**Search over biaxial strain in the (11-20) plane for a specified volume per atom of Sc2AlGa3PN5 (P3)**

This entry records a search for the biaxial strain in the (11-20) plane at which Sc2AlGa3PN5 (P3) has a volume per atom of 13.502 Å³, to within 0.040 Å³. All runs use PBEsol in VASP. Only the settings 0, +1.5, +3 and +4.5 % were available for the calculations.

The series began at +3 %, with a result of 13.727 Å³.

The present result is too high, and because stretching a crystal usually gives it more volume, the appropriate side of the range is clear. The next run, at +1.5 %, returned 13.489 Å³.

This result falls within the accepted tolerance around the target of 13.502 Å³. No further setting was tested.